The task is to find which of 9 crystals that contain gallium has a minimum direct gap of 0.4 eV, within 0.1 eV. The minimum direct gap is calculated for one candidate at a time, with AM05 in SIESTA.

The formation energy of each candidate is known from earlier calculations. The table lists these values.

| candidate | structure | formation energy (eV/atom) |
|---|---|---|
| Ga2InN3 | R3 | -0.433 |
| Na2AlGaS4 | I-4 | -1.130 |
| Ga5AsP4 | I-4m2 | -0.383 |
| Sc2GaInO6 | P-3m1 | -2.529 |
| Ga2PbTe4 | Cccm | -0.323 |
| GaInCu2O4 | P-3m1 | -1.192 |
| Ga5AsP4 | R3m | -0.386 |
| Ga3In5Te8 | C2 | -0.250 |
| BaGa2Te4 | Cccm | -0.815 |

For crystals that contain gallium, earlier results link formation energy and minimum direct gap. A higher value of one mostly comes with a lower value of the other. The choice of candidates follows this.

A first calculation for Ga5AsP4 (R3m) yields a minimum direct gap of 1.3 eV. Too high a value calls for a higher formation energy. The next candidate is Ga3In5Te8, at -0.250 eV/atom. The result is 0.4 eV. The tolerance is met. The search ends after two runs.